This entry records a search among 12 crystals of three elements for one with a mean nearest-neighbour distance of 2.503 Å, within 0.030 Å. Candidates are calculated one after another with PBEsol, using VASP 6.6.1. For each candidate, the mean atomic mass is known in advance:

| candidate | mean atomic mass (u) |
|---|---|
| TlBiSe2 (R-3m) | 142.8 |
| V3As2Se3 (P-62m) | 67.4 |
| NiPtRu2 (C2/m) | 114.0 |
| Mo3SiO4 (Imm2) | 47.5 |
| Mg3ZnO4 (C2/c) | 25.3 |
| BaPCl (I4mm) | 67.9 |
| NbSi3C4 (R3m) | 28.2 |
| Na5In3O4 (Pm) | 43.6 |
| CaY2Se4 (spinel) | 76.3 |
| SiSnP2 (I-42d) | 52.2 |
| ScAlN2 (Pmm2) | 25.0 |
| TiTaO4 (Pmn2_1) | 48.8 |

Candidates are picked using a trend seen in earlier results for crystals of three elements, where a higher mean atomic mass mostly goes with a larger mean nearest-neighbour distance.

1. TlBiSe2 is tried first and gives 3.011 Å.
2. Since this lies above the target, the next candidate is CaY2Se4, with a lower mean atomic mass of 76.3 u. It gives 2.805 Å.
3. As the result is too high, the search moves to a lower mean atomic mass, choosing Mo3SiO4 (47.5 u). This gives 2.150 Å.
4. The last two results, joined by a straight line, reach the target at a mean atomic mass of approximately 63.0 u. The next candidate is therefore V3As2Se3 (67.4 u), giving 2.483 Å.

With this result the crystal sought has been found, and the search ends.